For WSeS (single layer), the band gap should be 1.795 eV, within 0.030 eV. Which biaxial strain in its plane gives this? r2SCAN calculations in VASP are used to find out. We can run the calculation at -1.6, -0.8, 0, +0.8 and +1.6 % only.

The calculation at +1.6 % comes first. It gives 1.410 eV.

The first run sat at an end of the range. Its value was too low. So only the settings on one side are left. We try 0 % next and get 1.796 eV.

The value lies within the tolerance, so we stop.